Choice of the number of layers for a wanted minimum direct gap in Ge2SeS (P2_1/m)

The minimum direct gap of Ge2SeS (P2_1/m) is to be brought to 1.195 eV, within 0.003 eV. The required number of layers is found by runs with rev-vdW-DF2, done in Quantum ESPRESSO. No settings other than 1, 2, 3 and 4 layers can be used for the runs.

The starting point is 4 layers. There, 1.187 eV is found. Too low a value was returned by the first run. That run had been made at an extreme setting. For this reason the remaining candidates all lie on one side, and 3 layers is taken next. The result is 1.194 eV. This is within the tolerance, and the search ends.